### Pressure and the minimum direct gap of Na2CuCl3 (P-3m1)

For Na2CuCl3 (P-3m1), we look for the pressure at which the minimum direct gap equals 2.536 eV within a tolerance of 0.050 eV. The answer is found by running LDA (VWN) calculations in FLEUR MaX-R8.1 at several settings. The geometries come from an earlier relaxation with PBEsol and were kept as they were for the present calculations. Because runs are possible only at 0, 3, 6 and 12 GPa, any setting outside this list lies beyond what the data set can address.

The initial run is made at 0 GPa and gives 1.604 eV. The search began at one end of the settings, where the result turned out too low. Only one direction was left open after that, and the following run, at 3 GPa, gave 1.886 eV. Drawing a straight line through the two most recent results puts the target at about 9.9 GPa. The closest setting that can be used is 12 GPa, which gives 2.559 eV. That result lies close enough to the target of 2.536 eV, and no further runs were needed.